**Finding the biaxial strain in the (001) plane that gives GaAl3N4 (P-43m) a chosen minimum direct gap**

For GaAl3N4 (P-43m), we searched for the biaxial strain in the (001) plane at which the minimum direct gap equals 3.26 eV to within 0.01 eV, using PBEsol as implemented in VASP 6.6.1. Only the settings -3, -2, -1 and 0 % are accessible in these calculations.

At 0 %, the first calculation yields 3.32 eV. Because the first run was made at an extreme setting and its value came out too high, the search can move in one direction only. With -1 %, the result is 3.26 eV. This is within the tolerance of the target, and the search ends here.